We want to know the biaxial strain in the (001) plane for which the strain normal to the plane of Sn6Te2Se3S (C2/m) comes to −1.32 % within 0.20 %. Calculations with PBEsol, carried out in VASP, will tell us. Only -2.4, -1.2, +1.2 and +2.4 % are available as settings for the runs, and any answer must be chosen from among them.

We begin with a run at −2.4 %, which gives 2.21 %. Our current result is too high, and we know that a crystal that is stretched in a plane usually gets thinner across it. This tells us which side of the range to search, and the next run, with +1.2 %, gives −1.20 %. At +1.2 % the result of −1.20 % lies within the tolerance, and after two runs the search is complete.